Search across 10 crystals of space group P1. Target Debye temperature: 252.8 K ± 10.0 K. Each candidate is run with MACE-MPA-0 in MACE 0.3.16. For each candidate, mean nearest-neighbour distance is already known from earlier calculations:

| candidate | mean nearest-neighbour distance (Å) |
|---|---|
| KNaLi6Pb2O8 | 2.0534 |
| K4ZnCd3O6 | 2.2751 |
| Ta4Nb2CN2 | 2.1676 |
| Mg4SiGe3N8 | 1.8923 |
| V2WMoO8 | 1.9972 |
| SiGe2SnO8 | 1.7269 |
| Zn12Te10SeS | 2.5794 |
| Mg2WMoH4O10 | 1.5573 |
| ZrHf2Ge3N8 | 1.9013 |
| Sc2TeSeO | 2.4395 |

The choice follows a trend seen before in crystals of space group P1. A larger mean nearest-neighbour distance there mostly means a lower Debye temperature.

First candidate: ZrHf2Ge3N8. Debye temperature: 372.0 K.

Result too high. Next candidate K4ZnCd3O6, mean nearest-neighbour distance 2.2751 Å, larger than before. Result 270.4 K.

Linear estimate: mean nearest-neighbour distance near 2.3399 Å. Sc2TeSeO, at 2.4395 Å, is nearest among those left and gives 256.2 K.

The result is close enough to 252.8 K, so this crystal is the one. Search finished.